Goal: a mean nearest-neighbour distance of 2.6106 Å for Cd3TeSeS (P3m1), within 0.0020 Å, by varying the biaxial strain in the (0001) plane. All runs use Stillinger-Weber in LAMMPS. Calculations can be run at -1.5, 0, +1.5 and +3 % and at no other settings.

Run 1 at 0 %: 2.6063 Å. The current value is too low. Since stretching a crystal usually moves its atoms apart, the next run uses +3 %, which gives 2.6254 Å. With the target between the results at 0 % and +3 %, the run at +1.5 % gives 2.6169 Å. Neither of the neighbouring settings 0 % and +1.5 % gives a result within the tolerance, although 2.6106 Å lies between their results. The nearer result is that of 0 %, 2.6063 Å. The target would be reached at about +0.6 % on a straight line between them.

The complete list of runs, in chronological order, is as follows.

\begin{tabular}{lr}
\hline
strain (\%) & mean nearest-neighbour distance (Å) \\
\hline
0 & 2.6063 \\
3 & 2.6254 \\
1.5 & 2.6169 \\
\hline
\end{tabular}